Sought is a crystal among 9 crystals that contain beryllium whose band gap is 3.531 eV (within 0.200 eV). Candidates are calculated one after the other with r2SCAN+D3(BJ), using GPAW.

The mean nearest-neighbour distance of each candidate, known from earlier calculations, is listed in the table below.

| candidate | structure | mean nearest-neighbour distance (Å) |
|---|---|---|
| BeI2 | Ibam | 2.42 |
| BeSe | zinc blende | 2.23 |
| BeCl2 | Ibam | 2.03 |
| BeTe | zinc blende | 2.43 |
| BeS | zinc blende | 2.10 |
| Be4I5Br3 | P1 | 2.29 |
| Be2Si | antifluorite | 2.28 |
| Zn2Be2TeSe3 | Pmm2 | 2.32 |
| Be2BrCl3 | Cm | 2.06 |

For crystals that contain beryllium, earlier results indicate that the band gap is mostly smaller when the mean nearest-neighbour distance is larger. This trend was applied when selecting candidates. First, BeSe is tried, giving 3.094 eV. Too low a value is found, so the search moves to a smaller mean nearest-neighbour distance. For BeS, with 2.10 Å, 3.570 eV is obtained. This crystal matches the target of 3.531 eV within the tolerance and is taken as the result of the search.